# A target maximum zone-centre phonon frequency without LO shift among crystals of three elements

Among 11 crystals of three elements, one with a maximum zone-centre phonon frequency without LO shift within 8 cm⁻¹ of 359 cm⁻¹ is sought. Calculations with PBE in CP2K are run for one candidate at a time. Each candidate's mean nearest-neighbour distance comes from earlier calculations and is shown in the following table.

```
candidate,structure,mean nearest-neighbour distance (Å)
Al4AsP3,Amm2,2.40
Li2AlPb,P4/mmm,2.95
TiCO4,Cmmm,1.75
HfTiSe4,I4_1/amd,2.42
TaNiSi,half-Heusler,2.45
LiAg2Sb,Heusler,2.94
Ca4Sb2O,I4/mmm,2.70
Ti2SiGe,Pmmm,2.63
LaRhSi3,I4mm,2.55
YRu2Si2,I4/mmm,2.54
Pb3SeS2,P3m1,2.82
```

Earlier results for crystals of three elements show that those with a larger mean nearest-neighbour distance mostly have a lower maximum zone-centre phonon frequency without LO shift. This guides the choice of candidates.

First in line is Pb3SeS2, with a maximum zone-centre phonon frequency without LO shift of 226 cm⁻¹. Too low. The search turns to YRu2Si2, whose mean nearest-neighbour distance of 2.54 Å is smaller, and finds 389 cm⁻¹. With the result too high, Ti2SiGe follows, having a larger mean nearest-neighbour distance of 2.63 Å. It gives 354 cm⁻¹. Here the search is complete. This is the crystal that matches 359 cm⁻¹.